Using the unnamed code with r2SCAN, we search for the thickness of a film with (10-11) faces that brings the mean nearest-neighbour distance of CaMg2Sb2 (P-3m1) to 2.8566 Å within 0.0030 Å. Runs can be carried out only at 7.1, 10.6, 14.2 and 17.7 Å, with no intermediate settings.

Starting from 17.7 Å, the calculation gives 2.8845 Å.
The opening run at the edge of the range produced a value that is too high. With one side excluded, the search continues at 10.6 Å, which yields 2.8567 Å.
This lies within the tolerance, and the search ends after two runs.